The aim was to find which of 9 crystals of three elements had a band gap of 2.0 eV, within 0.1 eV. The band gap was calculated with SCAN in GPAW 26.7.0 for one candidate at a time.

The mean atomic mass of each candidate was already known and is listed in the following table.

```
candidate         structure  mean atomic mass (u)
CsScCl3    cubic perovskite                  56.8
SiGeO4                 Cmmm                  27.5
BaNbO3     cubic perovskite                  55.6
InAlSb2                P3m1                  96.3
Al3GaP4               P-43m                  34.3
HfIrSb         half-Heusler                 164.2
LiAlGe         half-Heusler                  35.5
MgZn3O4               Pm-3m                  35.6
BaScO3     cubic perovskite                  46.1
```

For crystals of three elements, previous results indicated that the mean atomic mass and the band gap mostly moved in opposite directions, those with a higher mean atomic mass having a smaller band gap. This informed the selection.

MgZn3O4 was calculated first, and its band gap was found to be 1.8 eV. Being too low, the result led to the choice of SiGeO4, a crystal with a lower mean atomic mass of 27.5 u, which yielded 3.8 eV. To lower the result, a candidate with a higher mean atomic mass was selected, namely LiAlGe (35.5 u). It gave 0.2 eV. As the value fell short of the target, the next candidate was Al3GaP4, whose mean atomic mass was lower at 34.3 u. The result was 1.9 eV. This crystal matched the target of 2.0 eV, and the search ended after four runs.